### Search among crystals that contain bromine for a given bulk modulus

Of 10 crystals that contain bromine, the one whose bulk modulus equals 17 GPa to within 2 GPa is to be identified. Calculations are done singly, with PET-OMAD-S+D3(BJ) using UPET.

For each candidate, the formation energy is available from earlier work and is summarised here.

```
candidate       structure  formation energy (eV/atom)
Zn2PBr                R3m                      -0.363
Mg4AsBr5            P-62m                      -1.313
K4I2BrCl           P2_1/m                      -1.891
Cu4BrCl3            P-43m                      -0.359
Cs2Pb2Br3Cl3         Fmmm                      -1.544
Mg6P3BrCl2            R32                      -0.904
Mg6P3Br2Cl            R32                      -0.847
Be2BrCl3               Cm                      -1.428
Cs2Sn2Br3Cl3         P4mm                      -1.515
LiBr          zinc blende                      -1.738
```

Previous results for crystals that contain bromine point to a common tendency, namely that a higher formation energy mostly accompanies a higher bulk modulus. This informs the choice.

First, Cu4BrCl3 was calculated, giving 67 GPa. The result exceeds the target. The next candidate is therefore K4I2BrCl, whose formation energy is lower at -1.891 eV/atom. Its result was 17 GPa. This identifies the crystal in question, and no further candidates were examined.